We ask at which strain along [0001] under uniaxial stress the minimum direct gap of Be3Cd3SeS5 (P3m1) reaches 2.88 eV, within 0.02 eV, and answer with GLLB-SC calculations in GPAW 26.7.0. Before these calculations, we relax the crystal structures with r2SCAN. Runs are available at -1, 0, +1 and +2 % and at no other setting.

Our first run uses 0 % and returns 3.03 eV. This is too high, and one run does not show which way to go, so we try +2 % next. It gives 2.74 eV. A straight line through the two latest points meets the target near +1.0 %. At +1 %, the closest available setting, we obtain 2.89 eV. The value is close enough to the target, so the search concludes after three runs.

We collect all runs in the following table, in the order in which they are made.

| strain (%) | minimum direct gap (eV) |
|---|---|
| 0 | 3.03 |
| 2 | 2.74 |
| 1 | 2.89 |